Finding a crystal with the wanted maximum zone-centre phonon frequency without LO shift among crystals of space group P-6m2

Among 11 crystals of space group P-6m2, we look for one with a maximum zone-centre phonon frequency without LO shift of 1003.68 cm⁻¹, to within 20.00 cm⁻¹. Each candidate is calculated in turn, with rVV10 in the unnamed plane-wave code.

We start from known values. Earlier calculations give the following mean nearest-neighbour distances:

```
candidate  mean nearest-neighbour distance (Å)
TaWSe4                                    2.60
AlBPN                                     1.83
GaBP2                                     2.10
TaWS4                                     2.47
ScPbPBr2                                  2.86
BeHgS2                                    2.20
MoTeSe                                    2.67
YPbPI2                                    3.05
NbMoTe4                                   2.80
TaWTe4                                    2.80
TaMoTe4                                   2.80
```

We can use a trend from earlier results. For crystals of space group P-6m2, the maximum zone-centre phonon frequency without LO shift is mostly lower where the mean nearest-neighbour distance is larger.

1. The first candidate is TaMoTe4, and its maximum zone-centre phonon frequency without LO shift comes out as 259.84 cm⁻¹.
2. The value is too low. Going to a smaller mean nearest-neighbour distance, the next candidate is AlBPN at 1.83 Å, giving 993.89 cm⁻¹.

That matches 1003.68 cm⁻¹ within the tolerance, so this crystal is our answer.